I searched 12 crystals that contain oxygen for a density of 6.6 g/cm³, allowing 0.1 g/cm³. The calculations were made with BLYP in VASP, one candidate after another. The table below lists the mean atomic mass of each candidate, which was known beforehand:

| candidate | mean atomic mass (u) |
|---|---|
| MgO2 (Pa-3) | 18.8 |
| CuO (P4_2/mmc) | 39.8 |
| CuO (Cccm) | 39.8 |
| CdO (wurtzite) | 64.2 |
| KTaO3 (cubic perovskite) | 53.6 |
| Cu3O2 (I4/mmm) | 44.5 |
| PbO2 (fluorite) | 79.7 |
| ZnO (wurtzite) | 40.7 |
| PbO2 (rutile) | 79.7 |
| HfO2 (rutile) | 70.2 |
| PbTiO3 (cubic perovskite) | 60.6 |
| HfIn4SiO6 (C2) | 63.5 |

Earlier results for crystals that contain oxygen show that those with a higher mean atomic mass mostly have a higher density. I used this to guide the choice of candidates.

I began with PbTiO3, whose density came out as 7.8 g/cm³. This value is too high. A lower mean atomic mass was called for, so I chose Cu3O2, at 44.5 u, which gave 5.7 g/cm³. From a linear estimate through the last two results, a mean atomic mass of about 51.4 u would be needed. The nearest candidate left was KTaO3, at 53.6 u, giving 6.6 g/cm³. At 6.6 g/cm³, KTaO3 meets the target of 6.6 g/cm³, and no further runs were needed after three runs.